### Finding the biaxial strain in the (10-10) plane that gives La2Al3Ga3Pd4 (P6/mmm) a chosen mean nearest-neighbour distance

Using PBEsol in GPAW, I searched for the biaxial strain in the (10-10) plane at which La2Al3Ga3Pd4 (P6/mmm) has a mean nearest-neighbour distance of 2.6899 Å, with a tolerance of 0.0010 Å. The calculations were limited to the settings -1, 0, +1 and +2 %. Any answer therefore refers to one of these values rather than to a point in between.

Starting at +2 % gives a value of 2.7135 Å. It is known that stretching a crystal usually moves its atoms apart. As the result up to this point was too high, this pointed towards 0 %, which gave 2.7073 Å. This is closer but still short of the target, so I moved further in the same direction to -1 %, which gives 2.6898 Å. The result is within the tolerance of the target, so the search finished after three runs. Interpolation between the runs places exactly 2.6899 Å at about -0.99 %.